Among 10 crystals that contain nickel, one with an effective electron mass of 1.3 mₑ within 0.1 mₑ is sought. r2SCAN calculations in VASP treat one candidate at a time. The following values of band gap come from earlier calculations on the candidates.

| candidate | structure | band gap (eV) |
|---|---|---|
| BaNiO2 | Cmcm | 0.791 |
| NaNiF3 | cubic perovskite | 3.268 |
| NiWPb2O6 | I4/m | 2.247 |
| SrNiO3 | P6_3/mmc | 1.621 |
| HfNiSn | half-Heusler | 0.475 |
| Sr2NiTeO6 | C2/m | 1.455 |
| NiSnO3 | R3c | 1.407 |
| Zr2NiPtGe2 | P-4m2 | 0.494 |
| KNaNiF6 | F-43m | 2.313 |
| ScNiAs | half-Heusler | 0.556 |

In earlier results for crystals that contain nickel, those whose band gap is larger mostly have a larger effective electron mass. The selection follows this rule, restricted to crystals that contain nickel.

First candidate: HfNiSn, giving 0.5 mₑ. This is too low, so a crystal with a larger band gap is next: SrNiO3, with 1.621 eV. It gives 1.4 mₑ. The search stops here, since this crystal meets the target. Total: two runs.